**Matching a target effective electron mass within a set of crystals of four elements**

Among 8 crystals of four elements, we look for an effective electron mass of 0.29 mₑ. A deviation of up to 0.02 mₑ is accepted. Candidates are calculated one by one with r2SCAN, using the unnamed plane-wave code.

Earlier calculations give the minimum direct gap of each candidate:

```
candidate            minimum direct gap (eV)
Al2GaIn2As5 (R3m)                        0.6
Cd2Sn2AsP3 (C2)                          0.6
Ta2NbSbO10 (Pmm2)                        2.4
La3Lu3Ga2O10 (Fmm2)                      1.1
Zn3Cd2SeS4 (I-4m2)                       1.8
Ba8As4H2O (I4/mmm)                       1.0
Ba3Hf2PbO9 (P4/mmm)                      1.7
AlGa2AsN2 (C222_1)                       1.3
```

Earlier results for crystals of four elements give a useful rule. A larger minimum direct gap mostly comes with a larger effective electron mass. So the minimum direct gap guides the choice. We start with Cd2Sn2AsP3. The result is 0.05 mₑ. Too low. We move to a larger minimum direct gap and pick Ba8As4H2O, whose minimum direct gap is 1.0 eV. This gives 0.29 mₑ. The result is within the tolerance of the target. We have found the crystal.